## Looking among films with (11-20) faces that contain selenium for a set ionisation energy

Aim: among 8 films with (11-20) faces that contain selenium, find one with an ionisation energy of 5.7 eV, within 0.1 eV. Candidates are calculated one by one with WC in SIESTA. The structures had been relaxed beforehand with PBEsol. Values of band gap for the candidates come from earlier calculations and are given below.

```
candidate           crystal structure    film  band gap (eV)
Tl3AsSe3(11-20)                   R3m  14.7 Å          0.865
ZnCd2Te2Se(11-20)                P3m1   8.8 Å          1.601
SnPb4TeSe4(11-20)                 R3m   8.7 Å          0.828
Pb2SeS(11-20)                    R-3m   8.5 Å          1.146
ZnBe3Se2S2(11-20)                 R3m   7.2 Å          2.508
MgCd4Te2Se3(11-20)                R3m   4.4 Å          2.371
GeSn2Te2Se(11-20)                P3m1   4.3 Å          0.876
MgCdSeS(11-20)                    R3m   4.2 Å          2.873
```

Among films with (11-20) faces that contain selenium, a larger band gap has mostly gone with a higher ionisation energy in earlier results. The search uses this as a guide, within films with (11-20) faces that contain selenium. MgCdSeS(11-20) is calculated first and gives 6.3 eV. Since the value is too high, ZnBe3Se2S2(11-20) is chosen for its smaller band gap of 2.508 eV. Its result is 6.1 eV. Joining the last two points with a straight line gives a band gap near 1.778 eV. ZnCd2Te2Se(11-20), with 1.601 eV, is nearest among the rest and gives 5.4 eV. Below the target, so the search moves to a larger band gap. MgCd4Te2Se3(11-20), with 2.371 eV, gives 5.7 eV. The crystal matches the target of 5.7 eV, so no further crystals need checking.